This section finds the biaxial strain in the (0001) plane that gives Co2Ni2RuSi10 (R3m) a volume per atom of 13.15 Å³, within 0.02 Å³. All runs used MACE-MPA-0 as implemented in MACE. Only -3.6, -2.4, -1.2 and 0 % are available as settings for the runs.

The first run, at 0 %, gives 13.58 Å³. It is known that stretching a crystal usually gives it more volume. The result so far was too high, so the next setting was -1.2 %. This gave 13.42 Å³. The linear estimate is -3.2 %. The nearest setting we can use is -3.6 %. It gives 13.15 Å³. This lies within the tolerance, which ends the search after three runs.